Tuning the minimum optical phonon frequency of ZnNi (P4/mmm) through the biaxial strain in the (001) plane

We seek the biaxial strain in the (001) plane at which ZnNi (P4/mmm) attains a minimum optical phonon frequency of 237.5 cm⁻¹, within 0.5 cm⁻¹, using WC calculations in SIESTA. Calculations are, however, available only at 0, +1, +2 and +3 %, so the answer must be drawn from these settings alone.

The calculation at +1 % returns 239.5 cm⁻¹. The value exceeds the target. Since one run alone does not reveal the direction of change, a further calculation is performed at +2 %, yielding 247.2 cm⁻¹. Since the previous step led away from the target, the setting is taken to 0 % on the other side, where the result is 237.4 cm⁻¹. With the target met to within the tolerance, nothing further is required.

The table that follows sets out all of these runs in the sequence in which they were performed.

```
strain (%)  min. optical phonon at Γ (cm⁻¹)
1                                     239.5
2                                     247.2
0                                     237.4
```